### Identifying, among crystals of space group P-3m1, a crystal with a given elastic constant C33

The question is which of 12 crystals of space group P-3m1 has an elastic constant C33 of 42 GPa, within 10 GPa. The elastic constant C33 is calculated with PBEsol in VASP, one candidate at a time. Values of the mean nearest-neighbour distance from earlier calculations are available for all candidates and are given in the table.

```
candidate  mean nearest-neighbour distance (Å)
GaAg2BiO4                                 2.09
GaAu2BiO4                                 2.07
BaSnP2O8                                  1.69
Mg3P2                                     2.58
KTlCl2                                    3.14
KAu3Se2                                   2.64
NbAl2Ru3                                  2.60
CaBe2N2                                   1.88
NiPdSn2                                   2.61
Ti2CN4                                    1.64
GaCu2BiO4                                 1.92
SrAg2S2                                   2.67
```

Among crystals of space group P-3m1, a larger mean nearest-neighbour distance has in earlier results mostly gone with a lower elastic constant C33, which served as a guide in choosing the next candidate.

Starting with CaBe2N2, the calculation gives an elastic constant C33 of 425 GPa. The value being too high, the search turns to KTlCl2, which has a larger mean nearest-neighbour distance (3.14 Å). Its calculated value is 38 GPa. This crystal is therefore the one that was sought, and the search ended there.